Using PBEsol in VASP 6.6.1, we searched for the pressure at which Au2Bi (cubic Laves) has a Debye temperature of 171 K, within 1 K. Only 0, 2, 4 and 6 GPa are available as settings for the runs.

At 0 GPa, the result is 164 K. An extreme setting was tried first. It gave a value that was too low, which left settings on one side only. The second run, with 4 GPa, gave 178 K.

A straight line through the last two runs reaches the target at about 2.0 GPa. The nearest available setting is 2 GPa, which gives 171 K. The result is close enough to 171 K, so no further runs were needed.

We list the runs in the table below. They appear in the order in which they were made.

| pressure (GPa) | elastic Debye temperature (K) |
|---|---|
| 0 | 164 |
| 4 | 178 |
| 2 | 171 |